The target is a mean nearest-neighbour distance of 1.9674 Å for LiBS2 (P3m1), within 0.0006 Å. The setting to vary is the strain along [0001] under uniaxial stress. Each run uses rev-vdW-DF2 in CP2K. The available settings are -2, -1, 0, +1 and +2 %. No others can be used.

First run: at 0 %, the value is 1.9708 Å. The value so far is too high. We know that stretching a crystal usually moves its atoms apart. The next setting is therefore -2 %. It gives 1.9649 Å.

The linear estimate from the last two runs is about -1.2 %. We run the nearest setting, -1 %. The result is 1.9678 Å. This matches the target of 1.9674 Å within the tolerance. The search ends after three runs.